**Which of the crystals of space group P4/mmm reaches the wanted elastic constant C33**

Which of 13 crystals of space group P4/mmm has an elastic constant C33 of 371 GPa, within 20 GPa? The candidates were calculated one at a time with PET-OMAD-S in UPET to answer this. For each candidate, the mean nearest-neighbour distance is already known from previous calculations and is shown below.

| candidate | mean nearest-neighbour distance (Å) |
|---|---|
| CuAg | 2.680 |
| K2NiCl4 | 2.464 |
| TiGa2Ag | 2.776 |
| NaLiAl2Se4 | 2.605 |
| Li6AsP | 2.684 |
| ZrHfC2 | 2.320 |
| Hf3Pd5 | 2.761 |
| Ti3Pd5 | 2.643 |
| Re3MoO12 | 1.868 |
| Zr3Pd5 | 2.776 |
| Al4CuAg | 2.522 |
| VWSi4 | 2.538 |
| TiMoN2 | 2.123 |

For crystals of space group P4/mmm, previous results indicate that the elastic constant C33 is mostly lower when the mean nearest-neighbour distance is larger, and the search made use of this. Starting with K2NiCl4, the calculation yields 22 GPa. Since the result lies below the target, the next candidate has a smaller mean nearest-neighbour distance. It is Re3MoO12, at 1.868 Å, and it gives 627 GPa. A linear estimate from the two latest results places the target near a mean nearest-neighbour distance of 2.120 Å, so TiMoN2, whose mean nearest-neighbour distance of 2.123 Å is the closest among those remaining, is next. It gives 611 GPa. Since the result lies above the target, the next candidate has a larger mean nearest-neighbour distance. It is ZrHfC2, at 2.320 Å, and it gives 500 GPa. No untried candidate lies in the range where the search now points. The results so far, read together with the guiding rule, indicate a mean nearest-neighbour distance between 2.320 Å and 2.464 Å for the wanted crystal, and every candidate not yet computed lies outside it. The search therefore concludes here, with ZrHfC2 at 500 GPa as the closest result.